# Screening crystals that contain fluorine for a given minimum direct gap

We searched 9 crystals that contain fluorine for one with a minimum direct gap of 6.073 eV, to within 0.200 eV. Candidates were calculated one after the other with AM05 in ABINIT.

Below, the candidates are listed together with their mean nearest-neighbour distance from earlier calculations.

```
candidate         structure  mean nearest-neighbour distance (Å)
RbHgF3     cubic perovskite                                2.475
CdF2               fluorite                                2.341
SnF2               fluorite                                2.524
ScF3              ReO3 type                                2.019
PbF2               fluorite                                2.568
BaLiF3     cubic perovskite                                2.161
BaAgF3     cubic perovskite                                2.447
BaNaF3     cubic perovskite                                2.290
KBaF3      cubic perovskite                                2.528
```

Earlier results for crystals that contain fluorine show that those with a larger mean nearest-neighbour distance mostly have a smaller minimum direct gap. We use this to guide the choice of candidates.

A first calculation for KBaF3 gives 4.509 eV. This is below the target, so we turned to BaNaF3, whose mean nearest-neighbour distance of 2.290 Å is smaller. Its result is 6.124 eV. That matches the target of 6.073 eV, so this is the crystal sought, found after two runs.